At what biaxial strain in the (0001) plane does the effective hole mass of Mo2Se3S (P-3m1) reach 1.01 mₑ, within 0.02 mₑ? This is determined by calculations with r2SCAN+rVV10 in VASP. The crystal structures had been relaxed beforehand with a different method, r2SCAN+D3(BJ). The runs are restricted to the settings -1.5, -0.75, 0, +0.75 and +1.5 %. Intermediate values cannot be computed.

Starting at −0.75 %, the result is 1.10 mₑ.

As the value is above the target and one run cannot show the direction, the next run is at −1.5 %. The result is 1.21 mₑ.

By a linear estimate from the last two runs, the target lies near −0.14 %. The closest available setting, 0 %, gives 1.00 mₑ.

This is within the tolerance, and the search ends here.

A summary of the runs, in the sequence in which they were made, is given below.

| strain (%) | hole mass (mₑ) |
|---|---|
| −0.75 | 1.10 |
| −1.5 | 1.21 |
| 0 | 1.00 |